This search goes through 11 crystals of space group R3c to find one with a density of 5.21 g/cm³, within 0.09 g/cm³. Candidates are calculated one by one with SevenNet-0, using SevenNet 0.13.0.

The mean atomic mass is known for all candidates and is given below.

```
candidate,mean atomic mass (u)
MgSiO3,20.08
TiInO3,42.14
LaAlSe3,80.56
LuAlO3,49.99
FeSbSe3,82.90
TiZnO3,32.25
TiAlO3,24.57
LaScO3,46.37
ZrMnO3,38.83
YInO3,50.34
TiGaO3,33.12
```

Among crystals of space group R3c, a higher mean atomic mass mostly goes with a higher density, as earlier results show. We use this to choose among the candidates. Candidate 1 is MgSiO3, with a calculated density of 3.87 g/cm³. This is too low, so the next candidate should have a higher mean atomic mass. We take TiInO3, whose mean atomic mass is 42.14 u. It gives 5.87 g/cm³. Linear estimate: a mean atomic mass of about 34.86 u. Nearest candidate left: TiGaO3, with 33.12 u. Result: 5.17 g/cm³. The result lies within the tolerance around the target, which makes this crystal the answer to the search.